Using the unnamed code with PBE+D3(BJ), we go through 11 crystals of space group P-6m2 that contain sulfur, one at a time, to find a density of 5.76 g/cm³ within 0.10 g/cm³. The candidates and their mean atomic mass, which is known in advance, are as follows.

```
candidate    mean atomic mass (u)
MoSnS4                         57
ReWTe2S2                      115
TiReS4                         60
NaGaS2                         39
NbMoSe2S2                      68
WMoTe2S2                      100
SnSeS                          77
VMo2SnS8                       52
NbW2MoSe4S4                    83
NbReSe2S2                      84
MoSn3S8                        59
```

Earlier results give us a hint for crystals of space group P-6m2 that contain sulfur. Those whose mean atomic mass is higher mostly have a density that is higher, so we pick candidates with that in mind.

1. First up is WMoTe2S2. Its density is 8.08 g/cm³.
2. That is too high, so the next candidate should have a lower mean atomic mass: NbMoSe2S2, with 68 u. It gives 5.94 g/cm³.
3. A linear estimate from the last two results points to a mean atomic mass near 65 u. Among those left, TiReS4 is closest with 60 u, and its result is 5.69 g/cm³.

With this result within the tolerance, we have found our crystal after three runs in total.